At which share of Cd replaced by Zn does the lattice parameter a of BeCdTeSe (P3m1) reach 4.1051 Å, within 0.0070 Å? We answer this with PBEsol calculations in Quantum ESPRESSO 7.5. Runs can be performed at 0, 33.3, 66.7 and 100 %, but not at any intermediate setting.

A first run at 33.3 % gives 4.0620 Å. The value is below the target. A second run at 100 % is needed to find the direction, and gives 3.9623 Å. The last two runs suggest, on a straight line, a setting of about 4 %. We use 0 % and get 4.1047 Å. This lies within the tolerance, which completes the search.

For reference, all of these runs are collected below in the order they were carried out.

```
share replaced (%)   a (Å)
33.3                4.0620
100                 3.9623
0                   4.1047
```